Which crystal should we pick? The candidates are 12 single layers. The goal is an in-plane Young's modulus of 51.8 N/m, within 4.0 N/m. We compute the in-plane Young's modulus of each candidate separately, with GFN1-xTB in tblite.

Before we start, here is the mean nearest-neighbour distance of each candidate, taken from earlier calculations.

```
candidate  mean nearest-neighbour distance (Å)
Si3C5                                     1.61
MoSe2                                     2.57
Mo3Se2S4                                  2.48
Si7C                                      2.07
B3P2N                                     1.60
Nb2SeS3                                   2.45
GaN                                       1.92
Si3GeC4                                   1.84
Mo3Se5S                                   2.53
PtS2                                      2.42
WMoSeS3                                   2.44
Zr3SnS8                                   2.51
```

Here a rule from single layers helps. As the mean nearest-neighbour distance goes up, the in-plane Young's modulus mostly goes down in these crystals. We choose accordingly.

We start with Si7C. The result is 58.1 N/m.

Since the value exceeds the target, the next candidate should have a larger mean nearest-neighbour distance. This is PtS2, at 2.42 Å, which yields 50.8 N/m.

This crystal meets the target, 51.8 N/m, and we stop after two runs.